# Search among crystals that contain silicon for a specified value of the band gap

Among 10 crystals that contain silicon, the one with a band gap of 5.367 eV, within 0.100 eV, is sought. The band gap is calculated for one candidate at a time with PW91 in GPAW. Prior to these calculations, all structures had been relaxed with PBEsol. Known values of the mean atomic mass are collected for every candidate in the table below.

```
candidate  structure  mean atomic mass (u)
Hf2SiGeO8       P3m1                  48.8
PtSi            Pnma                 111.6
Si2GeN4       P2_1/m                  26.4
TaSi2BiO8      I-4m2                  47.8
CoPdSi2         P2_1                  55.4
MnCo2Si      Heusler                  50.2
SiO2            Imma                  20.0
Si3GeSn2        Imm2                  65.7
CdSiO3          C2/m                  37.7
WMoSi2O8        Immm                  38.7
```

Earlier results for crystals that contain silicon show that those with a higher mean atomic mass mostly have a smaller band gap. This was used to guide the choice of candidates.

The first candidate is Hf2SiGeO8, for which a band gap of 3.709 eV is obtained.

Since the value is too low, the search moves to a lower mean atomic mass. For Si2GeN4, with 26.4 u, 3.736 eV is obtained.

A crystal with a lower mean atomic mass is required because the result lies below the target. SiO2, with a mean atomic mass of 20.0 u, is calculated next and gives 5.384 eV.

This crystal is thus the one sought, and no further candidates were calculated. In total, three runs were made.